This search asks which biaxial strain in the (100) plane gives ZrO2 (P4_2/mnm) a minimum optical phonon frequency of 119.4 cm⁻¹, to within 0.5 cm⁻¹. Each step is a PBE calculation in VASP 6.6.1. Only the settings -2.4, -1.2, 0, +1.2 and +2.4 % are available for calculation.

The search opens at −2.4 % with a result of 121.0 cm⁻¹. The search starts at an extreme setting, and the value there is too high. That leaves only one direction to go. Setting 0 % comes next and yields 116.2 cm⁻¹. A straight line through the last two runs reaches the target at about −1.6 %. The nearest available setting is −1.2 %, and it gives 119.7 cm⁻¹. This one is within the tolerance, and the search finishes.